I searched 11 crystals of space group R-3m for a mean nearest-neighbour distance of 2.322 Å, allowing 0.030 Å either way, calculating one candidate at a time with rev-vdW-DF2 in VASP 6.6.1.

I already had the mean atomic mass of each candidate. The list follows.

```
candidate  mean atomic mass (u)
Bi2TeS2                     122
AlS                          30
MnCl2                        42
GePbI2Cl2                   101
ScInN2                       47
NbS2                         52
PdPt3S8                      79
Sc2GeSe                      60
PtTe                        161
GePbI2Br2                   116
GePbI2F2                     95
```

The choice of candidates follows earlier results for crystals of space group R-3m: there, those whose mean atomic mass is higher mostly have a mean nearest-neighbour distance that is larger as well.

For the first candidate, GePbI2Cl2, I obtained 2.986 Å.

Too high. I picked AlS next, with a lower mean atomic mass of 30 u, and obtained 2.325 Å.

With this result within the tolerance, the search is over after two runs, and this is the crystal I was after.